At which share of Si replaced by Sn does the lattice parameter c of Si3Ge3N8 (Pm) reach 8.167 Å, within 0.040 Å? This question is answered by calculations with PBEsol in VASP 6.6.1. Each run must use one of the following settings: 0, 33.3, 66.7 and 100 %.

We begin at 0 % and obtain 7.844 Å.

An extreme setting was tried first. Its result falls short of the target, which leaves settings on one side only. Next: 66.7 %, with 8.384 Å.

A straight line through the last two runs reaches the target at about 40 %. The nearest available setting is 33.3 %, which gives 8.192 Å.

The result falls within the tolerance, and the search stops after three runs.